Of 12 crystals of three elements, we looked for one with an effective hole mass of 3.105 mₑ to within 0.050 mₑ, calculating the effective hole mass with LDA in CP2K 2026.2 for one candidate at a time. From earlier calculations, the candidates had the following values of band gap:

```json
[
  {"candidate": "Zn5Te4S", "structure": "R3m", "band gap (eV)": 0.4},
  {"candidate": "SiPbC2", "structure": "P3m1", "band gap (eV)": 0.7},
  {"candidate": "Pb5Te4S", "structure": "C2/m", "band gap (eV)": 0.4},
  {"candidate": "InBO3", "structure": "R-3c", "band gap (eV)": 2.9},
  {"candidate": "Si3SnC2", "structure": "P321", "band gap (eV)": 1.0},
  {"candidate": "ScAlN2", "structure": "P4/mmm", "band gap (eV)": 0.5},
  {"candidate": "NaTlS2", "structure": "R-3m", "band gap (eV)": 0.7},
  {"candidate": "YBiI6", "structure": "R3", "band gap (eV)": 2.6},
  {"candidate": "Mo4Se5S3", "structure": "Cm", "band gap (eV)": 0.7},
  {"candidate": "Zn4Te3S", "structure": "Cm", "band gap (eV)": 0.6},
  {"candidate": "MgCO3", "structure": "R-3c", "band gap (eV)": 5.1},
  {"candidate": "Mg3CdSe4", "structure": "P-43m", "band gap (eV)": 1.8}
]
```

We relied on a trend seen earlier for crystals of three elements, where those with a larger band gap mostly also had a larger effective hole mass. First, SiPbC2 was calculated and gave 0.435 mₑ. Too low: the next choice was MgCO3, whose band gap was larger at 5.1 eV. The result was 3.091 mₑ. With this result the crystal was identified, and the search was complete.